Share of Se replaced by S and the mean nearest-neighbour distance of CdHgTeSe (R3m)

PBEsol calculations in the unnamed plane-wave code locate the share of Se replaced by S that gives CdHgTeSe (R3m) a mean nearest-neighbour distance of 2.5995 Å, within 0.0040 Å. We can run calculations only at 0, 33.3, 66.7 and 100 %.

Starting at 33.3 %, the result is 2.6350 Å. With the value too high and only one run done, we test 66.7 % to find the direction. It returns 2.6152 Å. The straight line through the two latest runs hits the target at about 93 %. We take 100 %, the nearest setting, and obtain 2.5980 Å. This lies within the tolerance around the target of 2.5995 Å, so the search stops after three runs.